Biaxial strain in the (11-20) plane needed for a chosen band gap in Ga5InN6 (R3)

We look for the biaxial strain in the (11-20) plane at which Ga5InN6 (R3) has a band gap of 2.073 eV. A deviation of up to 0.020 eV is accepted. Each run is an HSE06@PBE calculation with GPAW 26.7.0. The geometries come from an earlier relaxation with PBE. The list of possible settings is fixed: -0.8, 0, +0.8 and +1.6 %. Runs at other settings are not possible.

At 0 %, the first calculation gives 2.335 eV. This is too high. One run does not show which way to go, so we try -0.8 % next. It gives 2.393 eV. The last step went the wrong way. The next run is on the other side, at +0.8 %. It gives 2.204 eV. The last two runs suggest, by a straight line, a setting of about +1.91 %. The closest we can use is +1.6 %. It gives 2.073 eV. This matches 2.073 eV within the tolerance. No further runs are needed.

The runs above are summed up in the next table. Rows follow the order of the runs.

| strain (%) | band gap (eV) |
|---|---|
| 0 | 2.335 |
| -0.8 | 2.393 |
| 0.8 | 2.204 |
| 1.6 | 2.073 |